### Searching crystals that contain indium for a chosen transverse speed of sound

The target is a transverse speed of sound of 2.61 km/s, with a tolerance of 0.08 km/s. There are 11 crystals that contain indium to choose from. We calculate them one at a time, with MACE-MPA-0 in MACE.

The mean atomic mass does not need to be calculated. The table below gives it for every candidate.

```
candidate,structure,mean atomic mass (u)
In3AuSn,Cm,132
ZnGa2In2CdO8,Pm,48
ScGa2InO6,Imm2,40
TaInSi2O8,I-4m2,40
In3SbAsP,P3m1,95
Y2ScInO6,R3,43
InRh,CsCl type,109
In2Ni3Bi2,C2/m,118
GaIn2P3,P3m1,65
In2TeSe,P4/mmm,109
Sc5InN6,P2/m,35
```

Here is a useful pattern from earlier results. Among crystals that contain indium, the transverse speed of sound is mostly lower when the mean atomic mass is higher. This guides the search.

Our first choice is In2TeSe. For it we obtain 1.58 km/s.

The result is below what we want. We turn to GaIn2P3, which has a lower mean atomic mass of 65 u. Its calculation gives 2.66 km/s.

This is the crystal we were looking for. The search stops here.